## Ba2SrTi3O9 (P4mm): the biaxial strain in the (001) plane that gives a wanted band gap

We searched for the biaxial strain in the (001) plane that brings the band gap of Ba2SrTi3O9 (P4mm) to 1.76 eV within 0.01 eV, using LDA in VASP 6.6.1. The possible settings are -0.8, 0, +0.8 and +1.6 %, and no others.

A first calculation at +1.6 % yields 1.70 eV. Since the first run was already at an end of the range and came out too low, all remaining settings lie on one side. +0.8 % is next and gives 1.76 eV. That matches 1.76 eV within tolerance, so the search stops here, after two runs.